### The uniaxial stress of Al2NiCu4Ag (R3m) as a function of the strain along [11-20] under uniaxial stress

Which strain along [11-20] under uniaxial stress brings the uniaxial stress of Al2NiCu4Ag (R3m) to 0.56 GPa, within 0.08 GPa, was established by successive PBE calculations with SIESTA. Calculations are available only at -1.6, -0.8, +0.8 and +1.6 %, so the search is confined to these settings.

The search begins at +1.6 %, where the value is 1.39 GPa. It is known that more stretching needs more tensile stress. As the result so far was too high, the search continued with +0.8 %, yielding 0.61 GPa. This lies within the tolerance, and the search ended there.